### Searching among crystals that contain zinc for a given minimum direct gap

This search runs through 13 crystals that contain zinc to find a minimum direct gap of 1.0 eV, allowing 0.1 eV. Calculations with PBE in Quantum ESPRESSO are done for one crystal at a time.

For each candidate, the volume per atom is already available from previous calculations.

| candidate | structure | volume per atom (Å³) |
|---|---|---|
| ZnHgPbTe3 | P3m1 | 37.572 |
| Ba3ZnP2Se | P4/mmm | 34.618 |
| Mg3Zn2CdTe6 | P3m1 | 33.106 |
| MgZn5Se3S3 | P3m1 | 22.272 |
| ZnBe10CdO12 | P1 | 8.108 |
| Zn2SO4 | P2/c | 14.783 |
| MgZr2ZnO6 | R3 | 11.918 |
| Zn2SeS | P-4m2 | 21.786 |
| Zn2Pb3Se2S3 | R3m | 26.549 |
| SrZnAsF | P4/nmm | 19.676 |
| MgZnW2O8 | P2 | 11.360 |
| Zn2CdSnO4 | Pm | 14.478 |
| MgZn5O6 | P3m1 | 12.305 |

For crystals that contain zinc, earlier results indicate that the minimum direct gap is mostly smaller where the volume per atom is larger. This serves as a guide. The calculation for MgZr2ZnO6, the first candidate, yields 4.2 eV. Since the value is too high, the search moves to a larger volume per atom. ZnHgPbTe3, with 37.572 Å³, gives 0.5 eV. The last two results, taken on a straight line, point to a volume per atom near 34.105 Å³. The next candidate is therefore Ba3ZnP2Se, at 34.618 Å³, which gives 0.8 eV. By a linear estimate from the last two results, the target corresponds to a volume per atom near 32.649 Å³. Mg3Zn2CdTe6, with 33.106 Å³, is the closest remaining candidate and gives 1.1 eV. This is the crystal sought. The search ends after four runs.